# Selecting from crystals of space group C2 by effective electron mass

Among 11 crystals of space group C2, one with an effective electron mass of 0.140 mₑ (tolerance 0.020 mₑ) is sought. Each candidate is calculated separately, LDA in GPAW. All geometries come from a prior relaxation with PBE.

Each candidate's band gap is already known from earlier calculations, as listed below.

```
candidate      band gap (eV)
K4Na4SiGe3As8          0.557
Hf2GeO6                4.102
Li4AlGa3O8             3.357
ZnHg2Te3               0.562
Zr2GeO6                4.274
MgSc6HfO12             3.720
Li4Al3GaO8             4.037
Si2GeO6                4.426
ZrSnSe2S2              0.899
Na2BiSbO4              1.141
Si3Pb2C5               1.606
```

Among crystals of space group C2, a larger band gap has mostly gone with a larger effective electron mass in earlier results. The search uses this to pick candidates.

First candidate: Li4Al3GaO8, effective electron mass 0.470 mₑ. Too high, so a crystal with a smaller band gap is next: Na2BiSbO4 (band gap 1.141 eV). It gives 0.440 mₑ. Too high. K4Na4SiGe3As8, whose band gap is 0.557 eV, is smaller in band gap and gives 0.130 mₑ. This crystal is the one that was looked for, and the search ends.